HSE06@PBE calculations in GPAW are used to find the strain along [001] under uniaxial stress at which the band gap of NbS2Cl2 (C2/m) equals 2.244 eV to within 0.004 eV. The crystal structures used here had been relaxed beforehand with PBE+D3(BJ). Runs are available at -3.6, -2.4, -1.2 and 0 % and at no other settings.

The first run, at 0 %, gives 2.257 eV.

With the first run at a limit of the range and its value too high, the remaining choices all lie on one side. The run at -1.2 % yields 2.246 eV.

The result is close enough to the target of 2.244 eV, and no further runs are needed.